**Searching crystals that contain ruthenium for a chosen density of states near the Fermi level**

The search is for one of 12 crystals that contain ruthenium with a density of states near the Fermi level of 0.61 states/eV per atom, give or take 0.01 states/eV per atom. Each candidate is calculated in turn with r2SCAN in the unnamed plane-wave code. These calculations start from structures that had already been relaxed with another method, PBEsol. To guide the search, the mean atomic mass of each candidate is listed below:

```
candidate,mean atomic mass (u)
CoRuB2 (I-4m2),45.4
Cr3RuAs4 (P2/m),69.6
RuWO5 (I4mm),52.1
Co3RuSi4 (R3),48.8
Sr2TiRuO6 (I4/m),42.0
Al4CuRu (I422),45.4
CoRuSi2 (P4/mmm),54.0
SrCaRu2O6 (I-42m),42.6
RuWO4 (Cmmm),58.2
SrRuO3 (I4/mcm),47.3
Fe2Ni3Ru3 (Pmmm),73.9
TiAlAgRu (I-4m2),70.9
```

Past results for crystals that contain ruthenium point the way, since a higher mean atomic mass in these crystals has mostly come with a higher density of states near the Fermi level.

We start with RuWO5, which comes out at 0.36 states/eV per atom. Since the value falls short, we look for a higher mean atomic mass and choose Cr3RuAs4, with 69.6 u. Its result is 0.44 states/eV per atom. The result is below the target, so we turn to a crystal with a higher mean atomic mass, namely Fe2Ni3Ru3 (73.9 u), which gives 0.79 states/eV per atom. Drawing a straight line through the last two points suggests a mean atomic mass of roughly 71.7 u. The nearest remaining candidate is TiAlAgRu (70.9 u), which gives 0.61 states/eV per atom. That settles it: this crystal is the one we were after.